Question: at which share of Se replaced by S does SnSe (rock salt) reach a lattice parameter a of 6.06 Å, to within 0.01 Å? The answer comes from PET-OMat-S calculations run in UPET. Runs exist for 0, 25, 50, 75 and 100 % and for no other settings.

The first run, at 25 %, gives 6.01 Å.

The target is higher than that, but one point isn't enough to know which way to go. A run at 0 % gives 6.06 Å. This lands within the tolerance around the target of 6.06 Å, so no further runs are needed.